## Selection from crystals that contain gallium on the basis of formation energy

Which of 13 crystals that contain gallium has a formation energy of −2.7520 eV/atom, within 0.1000 eV/atom? Candidates are calculated one by one, using MACE-MPA-0 in MACE.

The volume per atom of each candidate is known from earlier calculations and is listed below.

```
candidate	volume per atom (Å³)
AlGaTlP3 (P3m1)	22.898
LuGaO3 (R-3c)	10.963
Li2AlGaO4 (C222_1)	11.324
Sc2GaInN4 (P3m1)	14.176
CaGa2C2 (P2/m)	15.207
Ga4InSb5 (R3m)	31.058
GaIn3SbP3 (Pmm2)	27.157
Al2Ga4SbPN4 (Cm)	16.372
GaAuGeSe4 (I-4)	25.889
GaAl3N4 (Pmm2)	10.267
GdAlGa2O6 (Cm)	12.049
Ga3Ru5 (Cmmm)	14.107
GaInAg2Te4 (Ama2)	33.757
```

For crystals that contain gallium, previous results indicate that the formation energy is mostly higher where the volume per atom is larger. The choice of the next candidate follows this trend. The first candidate is CaGa2C2, with a formation energy of 0.4523 eV/atom. Since the value is too high, the search moves to a smaller volume per atom and takes LuGaO3 (10.963 Å³), which yields −2.8052 eV/atom. That identifies the crystal sought. The search is complete after two runs.